## Finding the strain along [111] under uniaxial stress that gives CoSi2 (fluorite) a chosen volume per atom

The question here is at which strain along [111] under uniaxial stress the volume per atom of CoSi2 (fluorite) reaches 12.726 Å³, within 0.009 Å³. We answer it with LAK calculations in VASP. The list of possible settings is short: -3, -2, -1 and 0 %. Nothing outside that list can be run.

First we try −1 %. The result is 12.664 Å³.

The result is too low. It helps to recall that stretching a crystal usually gives it more volume. Following that, we try 0 %, which gives 12.723 Å³.

That falls within the tolerance, so we are done.